In this example we search 9 crystals of three elements for one with a longitudinal speed of sound of 6.12 km/s, within 0.10 km/s. Each candidate's longitudinal speed of sound is calculated in turn with PET-OMAD-S in UPET.

Earlier calculations give the mean nearest-neighbour distance for every candidate, as shown here.

```
candidate         structure  mean nearest-neighbour distance (Å)
Sc5AlN6                  Cm                                 2.07
ZrTi3Si4                 Pm                                 2.50
Ag2PdSn                Pmmn                                 2.79
Nb2AsP                 Imm2                                 2.54
LuOF                   R-3m                                 2.26
ZrTiN2                P-6m2                                 2.17
BaZrO3     cubic perovskite                                 2.26
Hf2TiC3                Immm                                 2.23
Be4TeS3               P-43m                                 2.16
```

Earlier results for crystals of three elements show that those with a larger mean nearest-neighbour distance mostly have a lower longitudinal speed of sound. We use this to guide our choice. The first candidate is ZrTiN2. Its longitudinal speed of sound comes out as 7.99 km/s. The result is above the target, so the next candidate should have a larger mean nearest-neighbour distance. We choose ZrTi3Si4, with 2.50 Å, and get 7.50 km/s. Too high. Following the rule of thumb, we move to a larger mean nearest-neighbour distance and try Ag2PdSn (2.79 Å), which gives 3.85 km/s. Fitting a straight line to the last two results, we expect the target near a mean nearest-neighbour distance of 2.61 Å. We try Nb2AsP, the nearest remaining candidate at 2.54 Å, and get 6.15 km/s. The result is near enough to 6.12 km/s, and this crystal is the one we wanted.